Screening crystals of four elements for a target minimum direct gap

I search 12 crystals of four elements for a minimum direct gap of 0.710 eV, within 0.070 eV, calculating each candidate in turn with PBE in VASP. For each candidate, the volume per atom from earlier calculations is:

```
candidate     structure  volume per atom (Å³)
La2ScGaO6         Fm-3m                  12.7
Cd6HgTe6Se           Cm                  35.3
InGaZnO4           Imma                  12.0
ZnCd2Te2Se         P3m1                  31.8
La2GePbO6          I4/m                  14.6
NaAg2SbS4         I-42m                  26.0
Zr2HfGe3O9        P-3m1                  14.6
HfSnS3O              Cm                  21.5
Al2GaInP4         P-4m2                  22.1
NaLiV2O4          P-3m1                   9.0
YAl2GaN4         I4/mmm                  10.8
Al2Ga3Sb2As3      I-4m2                  26.2
```

Earlier results for crystals of four elements show that those with a larger volume per atom mostly have a smaller value of minimum direct gap. I use this to choose the next candidate. First I calculate La2GePbO6 and get 2.036 eV. That is too high, so I take a crystal with a larger volume per atom next: Al2Ga3Sb2As3, whose volume per atom is 26.2 Å³. It gives 0.180 eV. A straight line through the last two results puts the target at a volume per atom of about 22.9 Å³. Of the candidates left, Al2GaInP4 comes nearest, with 22.1 Å³, and it gives 1.650 eV. The straight line through the last two results crosses the target at a volume per atom near 24.7 Å³. The nearest candidate still open is NaAg2SbS4, with 26.0 Å³, and its result is 0.727 eV. This meets the target: NaAg2SbS4 has 0.727 eV, found in four runs.